## Strain along [11-20] under uniaxial stress and the minimum direct gap of YHSe (P-6m2)

At which strain along [11-20] under uniaxial stress does the minimum direct gap of YHSe (P-6m2) equal 3.27 eV, within 0.01 eV? The question is answered by PBE0@PBE calculations in GPAW 26.7.0. Before these calculations, the structures had been relaxed with PBEsol. No settings other than 0, +0.8, +1.6 and +2.4 % are accessible to calculation.

The first run, at 0 %, gives 3.46 eV. At the limit of the range the value obtained was higher than required. The search therefore moves inward to +1.6 %, for which the calculation gives 3.33 eV. Drawing a straight line through the two latest results gives about +2.34 % for the target. The run is made at +2.4 %, the nearest available setting, and yields 3.27 eV. As this is within the tolerance of the target value, no further runs were made. The search required three runs.